The question here is which of 8 crystals that contain gallium reaches a band gap of 1.698 eV, give or take 0.090 eV. We calculated the band gap one candidate at a time, using r2SCAN+D3(BJ)-ATM in the unnamed plane-wave code.

The table below lists the volume per atom of each candidate, taken from earlier calculations.

| candidate | structure | volume per atom (Å³) |
|---|---|---|
| AlGaCu2S4 | I-42m | 18.230 |
| GaS | P6_3mc | 21.705 |
| Li3Al2GaO6 | C2/m | 8.190 |
| Ga4Cu2P2Se3S | C2 | 20.485 |
| AlGaInP3 | P3m1 | 21.889 |
| Ga3InO6 | R-3 | 10.327 |
| Ga4In4BiSb3As4 | R3m | 28.729 |
| GaS | R3m | 21.686 |

For crystals that contain gallium, a larger volume per atom usually goes along with a smaller band gap, based on earlier results. This helped us choose the next candidate. The first candidate is Ga4Cu2P2Se3S, and its band gap comes out as 0.676 eV. That falls short of the target. Moving to a smaller volume per atom, we tried AlGaCu2S4 at 18.230 Å³, which gives 1.363 eV. The value is below the target, so we picked Ga3InO6, which has a smaller volume per atom (10.327 Å³). Its result is 2.869 eV. That is where we had to stop. Our results and the search rule point to a volume per atom somewhere between 10.327 Å³ and 18.230 Å³, and none of the candidates left on the list sits in that range. AlGaCu2S4 came closest, with 1.363 eV.